Finding the biaxial strain in the (0001) plane that gives Sc4Al3N7 (R-3m) the band gap I want

The question is at which biaxial strain in the (0001) plane the band gap of Sc4Al3N7 (R-3m) reaches 0.625 eV, within 0.010 eV, and r2SCAN calculations in VASP 6.6.1 are used to find it. The calculations can only be done at -4.5, -3, -1.5 and 0 %, not at values in between.

Starting at 0 %, the calculation yields 0.895 eV. The first run used the setting at the very end of the range, and its result was too high, so the search continued with the settings on the only side left, beginning with -1.5 %. It gave 0.894 eV. Since the value moved the right way but fell short, -3 % comes next and gives 0.839 eV. The change was in the right direction, though not enough of it, so the next run continues to -4.5 %. The result is 0.626 eV. That meets the target within the tolerance, so we can stop here.